The question considered here is which strain along [11-20] under uniaxial stress brings the transverse strain of ZnSnO3 (R3c) to -0.37 %, to within 0.07 %. It is answered by calculations in VASP with PBEsol. Runs were possible at -2, -1, +1 and +2 % only, and the discussion below is confined to these settings.

The first calculation, at +2 %, gives -0.65 %.
At -1 %, the calculation gives 0.34 %. This setting was selected because the preceding value was too low and because a crystal that is stretched in one direction usually shrinks across it.
Drawing a straight line through the two most recent results, the target would be met at approximately +1.2 %. The calculation is therefore made at +1 %, the nearest available setting, and gives -0.33 %.
The result agrees with the target of -0.37 % to within the tolerance, so no further runs are required.